Matching a required formation energy within crystals that contain gallium

Among 15 crystals that contain gallium, a formation energy of −0.350 eV/atom, within 0.030 eV/atom, is sought. Each candidate is calculated in turn with SCAN in VASP.

The mean atomic mass of each candidate is already known:

```
candidate,structure,mean atomic mass (u)
KGaHg2,F-43m,127.50
GaAu3,Cu3Au type,165.16
Al3GaIn4N8,Cm,45.13
GaAlP2,R3m,39.66
ScAlGaN3,I4mm,30.61
AlGa2In2P5,R3m,55.09
AlGa2SbAs2,P3m1,73.01
Ga3InP4,P-43m,55.99
YGa2InN4,I-4,49.90
GaInAs2,Aem2,83.60
GaInN2,R-3m,53.14
Ta2Ga,P6_3/mmc,143.87
Sc3GaC,Pm-3m,43.32
Al2Ga2SbAs3,Cmm2,67.49
GaAl3As4,Pm-3m,56.29
```

Within crystals that contain gallium, earlier results show mean atomic mass and formation energy mostly rising together, a higher mean atomic mass with a higher formation energy. This guides the search. The search starts with GaAlP2, which gives −0.604 eV/atom. The value falls short of the target, so the next candidate has a higher mean atomic mass. Al2Ga2SbAs3, at 67.49 u, gives −0.378 eV/atom. This meets the target within the tolerance, so the search ends here with this crystal.